# Selecting from crystals that contain oxygen by mean nearest-neighbour distance

The aim is to find which of 13 crystals that contain oxygen has a mean nearest-neighbour distance of 2.03 Å, within 0.02 Å. The mean nearest-neighbour distance is calculated for one candidate at a time with PBEsol in VASP 6.6.1. For each candidate, the mean atomic mass is available in advance:

| candidate | structure | mean atomic mass (u) |
|---|---|---|
| BaSrZnO3 | Imm2 | 56 |
| ScGaIn2O6 | R3 | 44 |
| TiZnO3 | I4/mcm | 32 |
| HfTiCd2O6 | R3 | 55 |
| Y3ScSi6N8O6 | Cm | 29 |
| Sr2TiSnO6 | P4/m | 44 |
| Gd2SO2 | I4/mmm | 76 |
| NbMn2RuO6 | R3 | 40 |
| RbSrCO3F | P-6m2 | 36 |
| GaHO2 | Pmn2_1 | 26 |
| K2TeO3 | P-3 | 42 |
| Na2MoO4 | spinel | 29 |
| SiPbO4 | I-4 | 50 |

Among crystals that contain oxygen, a higher mean atomic mass has mostly gone with a larger mean nearest-neighbour distance in earlier results. The choice of candidates follows this trend.

The search starts with TiZnO3, which gives 1.97 Å. Below target. Next is NbMn2RuO6, chosen for its higher mean atomic mass (40 u), with the result 2.00 Å. Joining the two most recent results by a straight line indicates a mean atomic mass of about 48 u. Among those left, SiPbO4 (50 u) lies nearest and gives 1.71 Å. The rule of thumb fails for SiPbO4, whose result lies further from the target. The mean atomic mass is thus not decisive on its own, and further candidates are calculated. To bring the value up, Gd2SO2 is calculated next, with a higher mean atomic mass of 76 u. It yields 2.42 Å. On a linear estimate, the target corresponds to a mean atomic mass of about 62 u. Among the candidates not yet tried, BaSrZnO3 is closest with 56 u. Its result is 2.20 Å. Since the value is above the target, a crystal with a lower mean atomic mass is chosen next. This is HfTiCd2O6 (55 u), which gives 2.02 Å. With this result the target of 2.03 Å is met, and the search stops after six runs.